## Finding the pressure at which CdPbS2 (P4/mmm) reaches a target density

The exercise asked at which pressure the density of CdPbS2 (P4/mmm) reached 6.676 g/cm³, within 0.030 g/cm³. Calculations with PBE in GPAW 26.7.0 were used to answer it. Calculations were limited to the settings 0, 1.5, 3 and 6 GPa.

The first run, at 6 GPa, gave 7.253 g/cm³.

Given a value that was too high, and given that pressure raises the density, the search moved to 1.5 GPa. The calculation returned 6.823 g/cm³.

Treating the last two results as lying on a straight line gave an estimate of about 0.0 GPa, so the next run was made at 0 GPa, yielding 6.658 g/cm³.

The result was close enough to 6.676 g/cm³, within the tolerance, and the search stopped here.

For reference, the runs were tabulated as follows, in the sequence in which they were performed.

| pressure (GPa) | density (g/cm³) |
|---|---|
| 6 | 7.253 |
| 1.5 | 6.823 |
| 0 | 6.658 |